Ionisation energy screening across films with (001) faces

Question: which of 14 films with (001) faces has an ionisation energy of 7.525 eV, within 0.200 eV? The ionisation energy is calculated with LDA in GPAW, one candidate at a time. The crystal structures were relaxed beforehand with PBEsol. Earlier calculations give the following values of the band gap for the candidates.

```
candidate       crystal structure                     film  band gap (eV)
ZrO2(001)                  P2_1/c                    7.8 Å           3.59
CaMgO4(001)                P2_1/c                    7.7 Å           2.95
NaSb(001)                  P2_1/c                    5.5 Å           1.15
RbHgSe(001)                     –   7 Å, Rb at the surface           0.92
CsHgSe(001)                     –   7 Å, Cs at the surface           0.97
SnO2(001)                P4_2/mnm                    8.0 Å           0.50
TlHgSe(001)                     –   7 Å, Tl at the surface           0.41
KSbF6(001)                  Fm-3m                   13.6 Å           5.19
Zr3Hf2O10(001)                  –   8 Å, Hf at the surface           3.09
HfSO(001)                   P2_13                    5.6 Å           2.51
Hf2SeO3(001)                    –  10 Å, Se at the surface           2.01
Ga2O3(001)                   C2/m                   11.3 Å           1.12
TiO2(001)                  rutile                    4.4 Å           1.26
LiAlO2(001)              P4_12_12                    7.8 Å           3.75
```

Trend for films with (001) faces from earlier results: larger band gap, mostly higher ionisation energy. The search follows this trend.

The search begins with Ga2O3(001), for which the calculated ionisation energy is 7.133 eV. The value is below the target. The next candidate, TiO2(001), has a larger band gap (1.26 eV) and gives 5.695 eV. Contrary to the rule, TiO2(001) lies further from the target than the previous candidate, so the band gap does not determine the result alone. Since the result falls short of the target, the search turns to HfSO(001), whose band gap is larger, at 2.51 eV. Its result is 6.060 eV. This is too low, so a crystal with a larger band gap is next: ZrO2(001), with a band gap of 3.59 eV. It gives 7.476 eV. This meets the target within the tolerance, and the search among the crystals ends here.